This section searches 9 crystals that contain iron for a net spin moment per atom of 1.683 μB, with a tolerance of 0.030 μB. We compute the net spin moment per atom of one candidate after another with vdW-DF2 in SIESTA 5.4.2. The crystal structures used here come from an earlier relaxation with PBEsol. The table below lists the density of states near the Fermi level for every candidate, taken from earlier calculations.

```json
[
  {"candidate": "FeCo2", "structure": "R3m", "DOS within 0.2 eV of the Fermi level (states/eV per atom)": 0.98},
  {"candidate": "FeNi3", "structure": "P4/mmm", "DOS within 0.2 eV of the Fermi level (states/eV per atom)": 1.13},
  {"candidate": "Fe3Ni2", "structure": "R-3m", "DOS within 0.2 eV of the Fermi level (states/eV per atom)": 1.01},
  {"candidate": "ZnFeCo2Ni4", "structure": "Pmm2", "DOS within 0.2 eV of the Fermi level (states/eV per atom)": 0.81},
  {"candidate": "MnFe2Ni5Pt2", "structure": "P4mm", "DOS within 0.2 eV of the Fermi level (states/eV per atom)": 1.18},
  {"candidate": "FeCo2Ni4Ag", "structure": "Pmm2", "DOS within 0.2 eV of the Fermi level (states/eV per atom)": 0.88},
  {"candidate": "FeCo3", "structure": "P4/mmm", "DOS within 0.2 eV of the Fermi level (states/eV per atom)": 1.01},
  {"candidate": "MnFe2Co5Pt2", "structure": "P4mm", "DOS within 0.2 eV of the Fermi level (states/eV per atom)": 0.90},
  {"candidate": "FeNiB2", "structure": "Amm2", "DOS within 0.2 eV of the Fermi level (states/eV per atom)": 0.37}
]
```

Within crystals that contain iron, a crystal with a higher density of states near the Fermi level mostly also has a larger net spin moment per atom, according to earlier results. The choice of the next candidate rests on this.

The search starts with FeNiB2. Its net spin moment per atom is 0.285 μB. We are below the target and move to FeCo2, whose density of states near the Fermi level of 0.98 states/eV per atom is higher. This gives 1.867 μB. A straight line through the last two results puts the target at a density of states near the Fermi level of about 0.91 states/eV per atom. Among the remaining candidates, MnFe2Co5Pt2 comes nearest (0.90 states/eV per atom), and it gives 1.704 μB. This crystal matches the target 1.683 μB and ends the search after three runs.